## Effective hole mass of crystals that contain lanthanum: locating a target value

Problem: which of 10 crystals that contain lanthanum has an effective hole mass of 0.334 mₑ, within 0.050 mₑ? The effective hole mass is calculated with PBEsol in GPAW 26.7.0, one candidate at a time.

Previous calculations provide the band gap of all candidates. They are collected in the following table.

| candidate | structure | band gap (eV) |
|---|---|---|
| CsLaTe2 | R-3m | 1.504 |
| LaAl2BiO6 | I-42m | 2.494 |
| LaPS4 | I-4 | 1.406 |
| LaLuAl2O6 | R32 | 4.856 |
| KLaNbBiO6 | F-43m | 0.524 |
| LaCd2SbO6 | R-3 | 1.909 |
| La2YNbO7 | Ama2 | 2.949 |
| La2SeSO | Pmn2_1 | 1.834 |
| La2LuY3O9 | P3m1 | 3.964 |
| LaTlSe2 | R-3m | 1.401 |

The choice is guided by earlier results for crystals that contain lanthanum: in these, a larger band gap mostly comes with a larger effective hole mass. We start with LaCd2SbO6. The result is 1.433 mₑ. Too high. Next is a crystal with a smaller band gap, namely LaTlSe2 (1.401 eV), which gives 0.309 mₑ. This crystal meets the target 0.334 mₑ within the tolerance, so it is the one sought. The search ends after two runs.